Locating a required volume per atom among crystals of space group P6_3/mmc

From a set of 14 crystals of space group P6_3/mmc, a crystal with a volume per atom of 18.7 Å³, within 0.6 Å³, is to be found. For this, PBE calculations in VASP are carried out on one candidate after another. Values of mean atomic mass, already available for each candidate, are as follows.

| candidate | mean atomic mass (u) |
|---|---|
| ErTmCo2As2 | 101 |
| Zr2CoMo3 | 88 |
| Mn3In10Cu | 98 |
| ErS | 100 |
| Zr9V4Rh | 81 |
| Hf9NiRu4 | 148 |
| ScTaN2 | 63 |
| Zr9V4Co | 77 |
| K6Na3MnBi4 | 85 |
| InCoNi | 77 |
| Hf3Sb | 164 |
| TbCdFe4 | 82 |
| Al7Fe3Ge3 | 44 |
| AlAgO2 | 42 |

Among crystals of space group P6_3/mmc, earlier results indicate that a higher mean atomic mass mostly goes with a larger volume per atom. The search uses this as a guide.

The search starts with ErTmCo2As2, for which the calculation gives 17.8 Å³.

To bring the result up, a candidate with a higher mean atomic mass is needed. The next calculation is for Hf9NiRu4, with a mean atomic mass of 148 u, and gives 18.9 Å³.

This crystal is therefore the one sought, and the search ends here.